Which of 16 crystals of space group P4/mmm has a Fermi velocity of 8.0 ×10⁵ m/s, to within 0.2 ×10⁵ m/s? Each candidate is calculated in turn with MS2 in GPAW.

Earlier calculations give the following volume per atom for the candidates:

| candidate | volume per atom (Å³) |
|---|---|
| CrIr | 12.7 |
| Al2Ru | 16.7 |
| TaCu2Ru | 13.4 |
| HfIr | 16.9 |
| NiCu | 10.7 |
| CoPt | 13.3 |
| PtRh | 14.3 |
| TaIr | 15.6 |
| TiCo2Ir | 12.2 |
| CuAu | 14.3 |
| FePt | 13.6 |
| NbSF2 | 19.4 |
| Al2Rh | 16.8 |
| NbCo2Ir | 12.7 |
| Al2Pt | 17.5 |
| TaPt | 15.8 |

Candidates are picked using a trend seen in earlier results for crystals of space group P4/mmm, where a larger volume per atom mostly goes with a higher Fermi velocity. Starting with NbCo2Ir, the result is 3.8 ×10⁵ m/s. The result falls short of the target, so a crystal with a larger volume per atom is needed. Al2Pt, with 17.5 Å³, gives 8.0 ×10⁵ m/s. This is the crystal being sought, so the search ends here.